### Setting the mean nearest-neighbour distance of ZrNbN2 (P-6m2) through the choice of biaxial strain in the (0001) plane

We want the biaxial strain in the (0001) plane at which ZrNbN2 (P-6m2) has a mean nearest-neighbour distance of 2.2197 Å, to within 0.0010 Å. The runs use PBEsol in VASP 6.6.1. The available settings are -1, -0.5, 0, +0.5 and +1 %. There are no runs at any other setting.

We start at 0 %. That gives 2.2151 Å. The value so far is too low. Since stretching a crystal usually moves its atoms apart, the next setting to try is +1 %, on the side that this points to. It gives 2.2249 Å.

A straight line through the last two runs reaches the target at about +0.47 %. The nearest available setting is +0.5 %, which gives 2.2200 Å. That meets the target of 2.2197 Å within the tolerance, which ends the search.